Biaxial strain in the (100) plane required for a given volume per atom in Al2Cu (I4/mcm)

The search determines the biaxial strain in the (100) plane at which the volume per atom of Al2Cu (I4/mcm) reaches 14.36 Å³ to within 0.05 Å³, using PBEsol calculations in the unnamed code. The runs are restricted to -2.4, -1.2, 0, +1.2 and +2.4 %.

The search starts at 0 %, with 14.45 Å³.

The result is too high, and because stretching a crystal usually gives it more volume, the correction points toward -1.2 %. The run there gives 14.22 Å³.

Between the neighbouring settings -1.2 % and 0 %, the result passes 14.36 Å³, but neither setting comes within the tolerance. 0 % comes closest, with 14.45 Å³. A linear estimate puts the target at about -0.5 %.